Which biaxial strain in the (001) plane gives Ba2HfSe2S2 (I4/mmm) a density of 5.44 g/cm³? A deviation of up to 0.01 g/cm³ is accepted. The density is calculated with r2SCAN in the unnamed plane-wave code. The choice of setting is limited to -1.2, 0, +1.2 and +2.4 %.

Start at 0 %. This gives 5.54 g/cm³.

The value so far is too high. Since stretching a crystal usually lowers its density, the next setting is +1.2 %. It gives 5.44 g/cm³.

Close enough to the target of 5.44 g/cm³. The search ends after two runs.